Question for this entry: which of the 12 crystals that contain lutetium reaches a bulk modulus of 107.38 GPa (within 4.00 GPa)? Each candidate gets its own PBE calculation in the unnamed code. The formation energy for every candidate is known from previous runs. Here they are:

| candidate | structure | formation energy (eV/atom) |
|---|---|---|
| LuSc2AlO6 | R3 | −3.31 |
| LuB3O6 | C2 | −2.71 |
| LuSc3Al2Ga2O12 | R3 | −2.90 |
| LuSc3S4 | Pm-3m | −1.87 |
| Lu2Ga8Cu | P4/mmm | −0.36 |
| Lu2AlGaO6 | R3 | −2.90 |
| LuMnCoSi2 | I-4m2 | −0.67 |
| Lu2Sc6CN | Fm-3m | −0.34 |
| Lu3ZrS4 | Pm-3m | −1.70 |
| LuNbSiGeO8 | I-4m2 | −2.57 |
| LuAl2GaO6 | R3 | −2.73 |
| Lu2Si3N4O3 | P-42_1m | −2.00 |

I go by a trend among crystals that contain lutetium: a higher formation energy usually comes with a lower bulk modulus. Starting with Lu2Ga8Cu, I get a bulk modulus of 70.10 GPa. The result is below the target, so I picked Lu3ZrS4, with a lower formation energy of −1.70 eV/atom. Result: 107.69 GPa. Close enough to 107.38 GPa. This is the one.